This search looks for the pressure that gives Sc2PBr (P4/mmm) a lattice parameter c of 3.208 Å, allowing 0.007 Å. All runs are done in VASP 6.6.1 with PBEsol. The settings at which a run can be performed are 0, 4, 8 and 12 GPa, and no intermediate values are available.

A first calculation at 0 GPa gives 3.268 Å. So far the result is too high. It is known that pressure usually shortens the lattice parameters. The next setting is therefore 4 GPa, and it yields 3.212 Å. The result matches 3.208 Å within the tolerance. The search ends here.